I ask at which share of C replaced by Ge the lattice parameter c of Sc2C (CdI2 type) reaches 5.6746 Å, within 0.0020 Å, and answer this with r2SCAN calculations in the unnamed plane-wave code. The settings available to me were 0, 5.56, 11.11 and 25 %, and I have no results in between.

I start at 0 % and obtain 5.6606 Å. I began at an extreme of the setting range and obtained a value below the target. That left settings on one side only, and I continued with 5.56 %, which yielded 5.6759 Å. The result agrees with 5.6746 Å within the tolerance, which concluded the search. In total I made two runs. Interpolated between the runs, the exact value of 5.6746 Å lies at about 5.09 %.